Calculations with GLLB-SC in GPAW 26.7.0, done for one candidate at a time, are used to find which of 12 crystals that contain aluminium has a band gap of 4.10 eV, within 0.10 eV. All calculations use structures relaxed beforehand with r2SCAN. The following table lists the known mean atomic mass of every candidate.

<table>
<tr><th>candidate</th><th>structure</th><th>mean atomic mass (u)</th></tr>
<tr><td>AlIn2P3</td><td>P3m1</td><td>58.26</td></tr>
<tr><td>Al3InP4</td><td>Amm2</td><td>39.96</td></tr>
<tr><td>Al2CdSe4</td><td>I-4</td><td>68.89</td></tr>
<tr><td>Al2SbP</td><td>R3m</td><td>51.67</td></tr>
<tr><td>Al2AsP</td><td>Pmn2_1</td><td>39.96</td></tr>
<tr><td>ZrAl2Ru</td><td>F-43m</td><td>61.56</td></tr>
<tr><td>ScNb2AlO8</td><td>C222</td><td>32.15</td></tr>
<tr><td>AlGa3Sb4</td><td>P3m1</td><td>90.40</td></tr>
<tr><td>AlInAsP</td><td>P3m1</td><td>61.92</td></tr>
<tr><td>Al3InN4</td><td>P3m1</td><td>31.47</td></tr>
<tr><td>Sc3AlN4</td><td>P-43m</td><td>27.23</td></tr>
<tr><td>AlB3As4</td><td>P-43m</td><td>44.89</td></tr>
</table>

Earlier results for crystals that contain aluminium show that those with a higher mean atomic mass mostly have a smaller band gap. This guides the choice of candidates.

For Al2CdSe4, the first candidate, the result is 3.63 eV. For AlInAsP, chosen for its lower mean atomic mass of 61.92 u after a result that was too low, the calculation gives 2.20 eV. The result for AlInAsP moved away from the target, against the rule of thumb, so the mean atomic mass is not all that counts. The search continues. Since the result is too low, the next candidate has a lower mean atomic mass. ScNb2AlO8, with 32.15 u, gives 4.03 eV. Since the result falls within the tolerance of the target, this crystal is the answer and the search ends.